Identifying a crystal with a prescribed maximum zone-centre phonon frequency without LO shift among crystals of space group P3m1 that contain nitrogen

To find a crystal among 10 crystals of space group P3m1 that contain nitrogen whose maximum zone-centre phonon frequency without LO shift equals 837 cm⁻¹ within 10 cm⁻¹, we calculated the maximum zone-centre phonon frequency without LO shift candidate by candidate using PBEsol in VASP.

The mean atomic mass of each candidate is already known and is listed in the following table.

```
candidate   mean atomic mass (u)
MgSiN2                      20.1
ScAlIn2N4                   44.7
Ga2InAsN2                   59.5
GaBSbN                      54.1
Ga3InAs2N2                  62.7
HfTiCN                      63.1
Al5GaN6                     24.1
MgGeN2                      31.2
ZrHf2C2N                    81.0
MgSnN2                      42.8
```

Earlier results for crystals of space group P3m1 that contain nitrogen link a higher mean atomic mass to a lower maximum zone-centre phonon frequency without LO shift in most cases, and this tendency served as a guide in choosing among them.

The initial calculation, for HfTiCN, gives 724 cm⁻¹. This is below the target, so we turned to a crystal with a lower mean atomic mass, namely MgSnN2 (42.8 u), which gives 658 cm⁻¹. The result for MgSnN2 did not follow the expected trend and moved away from the target, a reminder that the mean atomic mass is not all that matters. The search went on from there. As the value lies below the target, the search continued with MgSiN2, which has a lower mean atomic mass of 20.1 u and gives 1039 cm⁻¹. A straight line through the last two results puts the target at a mean atomic mass of about 32.1 u. Of those left, MgGeN2 comes nearest (31.2 u), and it gives 817 cm⁻¹. Going by a linear estimate through the last two results, the target lies at a mean atomic mass near 30.2 u. Among the remaining crystals, Al5GaN6 is closest with 24.1 u, and it gives 842 cm⁻¹. The crystal thus meets the target of 837 cm⁻¹ within the tolerance and is the one the search was aimed at.